Target: a volume per atom of 25.183 Å³ for AgTe2Se (I4/mmm), with a tolerance of 0.030 Å³. The setting to vary is the strain along [001] under uniaxial stress, and the calculations use WC in SIESTA 5.4.2. Only the settings -4.5, -3, -1.5 and 0 % are available, so the search is limited to these values.

The search opens with a run at 0 %, which gives 25.587 Å³. Because stretching a crystal usually gives it more volume and the current value is too high, the next setting to try is −1.5 %. This yields 25.391 Å³.

The linear estimate from the last two runs puts the target near −3.1 %. We run at −3 %, the closest setting available, and get 25.180 Å³. The value lies within the tolerance of the target, so no further runs are needed.

All runs so far are collected in the following table, in chronological order.

\begin{tabular}{lr}
\hline
strain (\%) & volume per atom (Å³) \\
\hline
0 & 25.587 \\
-1.5 & 25.391 \\
-3 & 25.180 \\
\hline
\end{tabular}